### The biaxial strain in the (0001) plane required for a chosen mean nearest-neighbour distance in GaIn3Se3S (P3m1)

In this exercise, the biaxial strain in the (0001) plane is varied until the mean nearest-neighbour distance of GaIn3Se3S (P3m1) equals 2.6129 Å within 0.0020 Å. The values are calculated with rVV10 using the unnamed plane-wave code. Calculations are available only at the following settings: -2, -1, 0, +1 and +2 %.

Starting at 0 %, we obtain 2.6223 Å. We know from physics that stretching a crystal usually moves its atoms apart. With the present value too high, the appropriate next setting is -2 %, and the calculation there gives 2.6035 Å. A straight line through the last two runs reaches the target at about -1.0 %. The nearest available setting is -1 %, which gives 2.6133 Å. The result is within the tolerance, so the target of 2.6129 Å is met and no further runs are needed.